## Crystals that contain manganese with a given maximum atomic spin moment

The search seeks, among 14 crystals that contain manganese, one with a maximum atomic spin moment of 3.7 μB to within 0.1 μB, calculating each candidate in turn with PBE in CP2K 2026.2.

From earlier calculations, the candidates have the following densities of states near the Fermi level.

```
candidate    structure  DOS within 0.2 eV of the Fermi level (states/eV per atom)
Mn4FeNi5        P4/mmm                                                      0.653
MnAlPtSn         F-43m                                                      0.419
Mn2NiAuSb2         R3m                                                      0.205
Mn6GaSn          P-6m2                                                      1.030
Mn2ZnCdO4       P4/mmm                                                      0.125
MnAl2W          P4/mmm                                                      0.567
MnFeNi6          Fm-3m                                                      0.676
Mn3CoTe4         P-3m1                                                      0.567
MnCoB2          P2_1/m                                                      0.582
MnAuP            P-62m                                                      0.732
MnFe5Ge2Sn2         Cm                                                      0.616
MnCrSe2         P4/mmm                                                      0.414
MnMoSi2           P2_1                                                      0.677
Mn2Pt             Immm                                                      0.794
```

Candidates are selected according to a trend among crystals that contain manganese: earlier results show that a higher density of states near the Fermi level mostly goes with a smaller maximum atomic spin moment. The first calculation, of MnMoSi2, yields 2.2 μB. To raise the result, MnCrSe2, with a lower density of states near the Fermi level of 0.414 states/eV per atom, is calculated next: 4.8 μB. The value is too high. Mn4FeNi5 is calculated next, because its density of states near the Fermi level of 0.653 states/eV per atom is higher. The result is 3.7 μB. This crystal meets the criterion, and the search concludes after three runs.